At which strain along [0001] under uniaxial stress does the volume per atom of YAlIn2O6 (R3) reach 12.29 Å³, within 0.01 Å³? Calculations with MACE-MPA-0+D3(BJ) in MACE 0.3.16 answer this. We can run at -0.8, 0, +0.8 and +1.6 %. No other settings are possible.

At 0 %, the first run yields 12.19 Å³. So far the result is too low. Since stretching a crystal usually gives it more volume, the next run uses +0.8 %. The result is 12.24 Å³.

A straight line through the two latest points suggests +1.60 %. Running at +1.6 %, as close as the settings allow, gives 12.29 Å³. This is close enough to the target of 12.29 Å³. The search is complete.